The question was at which biaxial strain in the (010) plane the volume per atom of AlGa2In2P5 (Cm) reached 23.002 Å³, within 0.060 Å³. We answered it with GFN1-xTB calculations in tblite 0.8.0. The answer had to come from runs at -2, -1, 0, +1 and +2 %. Those were the only settings allowed.

We started at 0 %. The result was 23.397 Å³. We had a value that was too high. The physics was clear: stretching a crystal usually gives it more volume. So −1 % came next. Its result was 23.108 Å³. The result improved but did not reach the target. At −2 %, further along, we got 22.832 Å³. The search ended without a match. −2 % and −1 % sat next to each other, and the target of 23.002 Å³ lay between their results. Both missed the tolerance. −1 % was closer and gave 23.108 Å³. Straight-line interpolation placed the target near −1.4 %.